The minimum direct gap was to come to 1.22 eV, within 0.07 eV, for one of 10 crystals of space group P-6m2. The candidates were calculated singly with LDA in VASP 6.6.1. These calculations used structures relaxed previously with PBE+D3(BJ). The table below lists the known mean atomic mass of each candidate.

```
candidate  mean atomic mass (u)
WMoSe4                     99.3
W3MoS8                     75.3
WMoS4                      68.0
In2SeS                     85.2
GaInSeS                    73.9
WMoO4                      57.3
WMoSe2S2                   83.6
GaSe                       74.3
AlB3N4                     14.4
Al2SeS                     41.2
```

The candidates were ordered using earlier results for crystals of space group P-6m2: in those, a higher mean atomic mass mostly meant a smaller minimum direct gap. The calculation for WMoS4, taken first, gave 1.56 eV. Too high, so the search moved to a higher mean atomic mass, choosing W3MoS8 at 75.3 u. It gave 1.51 eV. This was too high, so a crystal with a higher mean atomic mass came next: WMoSe2S2, whose mean atomic mass was 83.6 u. It gave 1.20 eV. That result was within the tolerance, and the search among the crystals ended with this one.